Using SevenNet with SevenNet-0, shear modulus is calculated candidate by candidate to find which of 8 crystals that contain germanium reaches 16.13 GPa within 2.00 GPa.

From earlier calculations, the formation energy of every candidate is already known and is given in the following table.

<table>
<tr><th>candidate</th><th>structure</th><th>formation energy (eV/atom)</th></tr>
<tr><td>Hf3Ge3N8</td><td>Cc</td><td>−0.790</td></tr>
<tr><td>TiGe2SnO8</td><td>Cmmm</td><td>−1.983</td></tr>
<tr><td>ZrGeO4</td><td>Pmmm</td><td>−2.383</td></tr>
<tr><td>TiNbSi2Ge2</td><td>C2</td><td>−0.488</td></tr>
<tr><td>Ti4Ni3PtGe4</td><td>P-43m</td><td>−0.721</td></tr>
<tr><td>TiReGe</td><td>P-62m</td><td>−0.469</td></tr>
<tr><td>Nb3CoPd2Ge3</td><td>Amm2</td><td>−0.474</td></tr>
<tr><td>BaMnCoGe2</td><td>Fdd2</td><td>−0.293</td></tr>
</table>

Within crystals that contain germanium, previous results link a higher formation energy mostly to a lower shear modulus. The next candidate is chosen with this in mind.

We begin with Nb3CoPd2Ge3, obtaining 33.34 GPa. Next is BaMnCoGe2, whose formation energy of −0.293 eV/atom is higher. Its result is 15.44 GPa. The result matches the target of 16.13 GPa, so this crystal is the one sought.